### A target density among crystals of space group Imm2

This search looks for a crystal with a density of 6.9 g/cm³, within 0.2 g/cm³, among 9 crystals of space group Imm2. The density is calculated with rev-vdW-DF2 in Quantum ESPRESSO 7.5, one candidate at a time. The search uses the known mean atomic mass of each candidate, given below.

| candidate | mean atomic mass (u) |
|---|---|
| NbW3S8 | 75.1 |
| WMo3Te8 | 124.4 |
| B4P3N | 18.8 |
| WTeSe | 130.1 |
| WMo3S8 | 60.7 |
| AlB3PN3 | 16.6 |
| WMoTe3S | 115.8 |
| As4TeSeS4 | 63.4 |
| TaMo3S8 | 60.4 |

Among crystals of space group Imm2, a higher mean atomic mass mostly goes with a higher density. The search uses this to choose the next candidate.

The first candidate is As4TeSeS4. Its density comes out as 3.9 g/cm³. The value falls short of the target. A crystal with a higher mean atomic mass is chosen next: WMoTe3S, at 115.8 u. It gives 8.1 g/cm³. The value is too high. NbW3S8 is calculated next, because its mean atomic mass of 75.1 u is lower. The result is 6.8 g/cm³. The target of 6.9 g/cm³ is met by this crystal. The search stops after three runs.